We want to know at which biaxial strain in the (001) plane the density of Sr2ZrO4 (I4/mmm) reaches 5.17 g/cm³, within 0.02 g/cm³. We answer this with PET-OMat-S calculations in UPET 0.3.1. Runs are available at -4.5, -3, -1.5 and 0 % and at no other settings.

The first run, at 0 %, gives 4.97 g/cm³. The value obtained so far is too low. Since stretching a crystal usually lowers its density, the next run uses −1.5 %, which gives 5.07 g/cm³.

A straight line through the last two runs reaches the target at about −3.0 %. The nearest available setting is −3 %, which gives 5.17 g/cm³. With this result inside the tolerance, we stop after three runs.